Problem: determine the biaxial strain in the (0001) plane that gives La2SO2 (P-3m1) a minimum direct gap of 3.206 eV ± 0.008 eV. Method: PBEsol, as run in Quantum ESPRESSO 7.5. Runs can be carried out at 0, +0.8, +1.6 and +2.4 %, and at no other setting.

We begin at 0 %, which yields 3.186 eV.

An extreme setting was used first, and the value it produced is below the target. Because no setting lies further out, the search proceeds inward to +0.8 %, which gives 3.228 eV.

Results for the neighbouring settings 0 % and +0.8 % enclose the target of 3.206 eV, but no available setting lies within the tolerance. The best result is that of 0 %: 3.186 eV. A linear estimate places the target at about +0.38 %.